For K2Te (antifluorite), the pressure is varied until the minimum direct gap is within 0.030 eV of 2.304 eV. All runs use LDA in Elk. Before the property calculations, each structure was relaxed with r2SCAN. Runs exist for 0, 1, 2, 3 and 4 GPa only. Other settings are not covered.

The first run, at 0 GPa, gives 1.989 eV. 2 GPa is run second. The first run used an extreme setting and gave too low a value, which leaves only settings on one side. The value for 2 GPa is 2.284 eV. This value meets the target within the tolerance, and the search is finished after two runs.